The biaxial strain in the (0001) plane at which the density of WMoSe2S2 (P3m1) reaches 7.27 g/cm³ within 0.03 g/cm³ is sought. It is determined by SevenNet-l3i5+D3(BJ) calculations with SevenNet. The settings available for runs are limited to -2.4, -1.2, 0, +1.2 and +2.4 %.

At 0 %, a value of 7.39 g/cm³ is obtained. It is known that stretching a crystal usually lowers its density. With the current value too high, +2.4 % was therefore chosen next, and 7.12 g/cm³ was obtained. A straight line through the last two runs reaches the target at about +1.1 %. The nearest available setting is +1.2 %, which gives 7.25 g/cm³. Since the target is reached within the tolerance, the search is complete.